**Searching crystals of space group Pmm2 for a given maximum zone-centre phonon frequency without LO shift**

Our goal is to find, among 14 crystals of space group Pmm2, a crystal with a maximum zone-centre phonon frequency without LO shift of 938.00 cm⁻¹, to within 30.00 cm⁻¹. The maximum zone-centre phonon frequency without LO shift is calculated with PET-MAD-S 1.6+D3(BJ) in UPET, one candidate at a time. Each candidate's mean nearest-neighbour distance is already known from earlier calculations, and the table collects them:

```
candidate     mean nearest-neighbour distance (Å)
B4P3N                                       1.777
WMo3S8                                      2.404
AlB7P8                                      1.866
B8AsPN6                                     1.514
TaReMo2S8                                   2.405
Zn3HgSe2S2                                  2.395
AlB7As8                                     1.958
YAl2GaN4                                    2.027
Cs2Ca2Br3Cl3                                2.950
Cd2Hg2SeS3                                  2.557
Cd3HgSe2S2                                  2.570
Mg3HgSe2S2                                  2.495
YSc3Ga2N6                                   2.170
YAl2InN4                                    2.097
```

Earlier results give a useful rule for crystals of space group Pmm2: where the mean nearest-neighbour distance is larger, the maximum zone-centre phonon frequency without LO shift is mostly lower. We let this guide the choice.

We start with AlB7P8, and its maximum zone-centre phonon frequency without LO shift comes out as 1043.58 cm⁻¹. The result exceeds the target. The next choice, AlB7As8, has a larger mean nearest-neighbour distance of 1.958 Å and gives 950.92 cm⁻¹. So this crystal is the one we wanted, and we are done.